## A step-by-step search among elemental crystals for a target elastic constant C11

In this example we search among 14 elemental crystals. The goal is an elastic constant C11 of 333.71 GPa, within 40.00 GPa. We run GFN1-xTB calculations in tblite, one candidate after another. The next table shows one known value per candidate. It is the mean nearest-neighbour distance, taken from earlier calculations.

```
candidate      mean nearest-neighbour distance (Å)
Sn (diamond)                                  2.82
Ru (fcc)                                      2.71
Ag (bcc)                                      2.91
Ru (hcp)                                      2.69
C (R-3m)                                      1.42
W (bcc)                                       2.81
Ti (hcp)                                      2.96
Rh (hcp)                                      2.71
Ge (P4_32_12)                                 2.51
Pd (hcp)                                      2.76
C (diamond)                                   1.53
C (I4/mmm)                                    1.52
Pd (P6_3/mmc)                                 2.80
Nb (bcc)                                      2.92
```

Here is a useful pattern from earlier results. Among elemental crystals, the elastic constant C11 is mostly lower when the mean nearest-neighbour distance is larger. This guides the search. Our first choice is Nb. For it we obtain 141.49 GPa. The target is higher than this. We move to a crystal with a smaller mean nearest-neighbour distance. That is Ru (hcp), at 2.69 Å. The result is 412.15 GPa. A linear estimate from the last two results places the target near a mean nearest-neighbour distance of 2.76 Å. The closest remaining candidate is Pd (hcp), at 2.76 Å, giving 160.61 GPa. The result is below what we want. We turn to Ru (fcc), which has a smaller mean nearest-neighbour distance of 2.71 Å. Its calculation gives 347.06 GPa. That is a match. The crystal meets the target of 333.71 GPa, and the search ends after four runs.